Among 15 crystals of four elements, a crystal with a formation energy of −2.7210 eV/atom, within 0.1000 eV/atom, was sought. Candidates were calculated one after another with WC in SIESTA 5.4.2.

The table below lists the volume per atom of the candidates, as obtained in earlier calculations.

```
candidate           volume per atom (Å³)
NbAlWC (P6_3mc)                   13.800
Nb3Mo2CN4 (Amm2)                  10.515
Ta2NbVO10 (Amm2)                  16.218
LiAlGeO4 (I-4)                    12.335
BaSr2Ti3O9 (Cmmm)                 12.063
Sc2AgAsSe2 (I-4m2)                27.051
Ti2SiGeO8 (Immm)                   9.614
Be3Cd3Se5S (P3m1)                 21.549
SrGaCuP2 (I-4m2)                  18.844
Y2ScAlO6 (R3)                     12.030
SrZr2SnO6 (Cmmm)                  13.749
Cd2GeSnAs4 (I-4)                  26.987
La3Sc2TiO9 (Cmmm)                 12.829
TiFe2BiO6 (R3)                    11.593
Mg2Zn2Te3Se (Pmm2)                29.541
```

For crystals of four elements, a larger volume per atom had mostly coincided with a higher formation energy in earlier results, so candidates were selected with this in mind.

The calculation for SrGaCuP2, the first candidate, gave −0.6019 eV/atom. The result was too high. A candidate with a smaller volume per atom was therefore chosen, Ti2SiGeO8 at 9.614 Å³, and it gave −2.6852 eV/atom. This was the crystal that had been sought, and the search ended there.